# Finding the biaxial strain in the (11-20) plane at which ZrB2 (P6/mmm) reaches a target mean nearest-neighbour distance

For ZrB2 (P6/mmm), the biaxial strain in the (11-20) plane is sought at which the mean nearest-neighbour distance comes to 2.0211 Å, with a tolerance of 0.0030 Å. Each run is a PET-OMat-S calculation in UPET. Calculations are available only at -2.4, -1.6, -0.8 and 0 %.

Beginning at 0 %, the calculation returns 2.0707 Å.

So far the value is too high. It is known that stretching a crystal usually moves its atoms apart. The next run accordingly used -0.8 % and obtained 2.0537 Å.

A straight line through the previous two results crosses the target at about -2.33 %. Taking the nearest available setting, -2.4 %, yields 2.0191 Å.

The result is close enough to 2.0211 Å to lie within the tolerance, so the search stops here.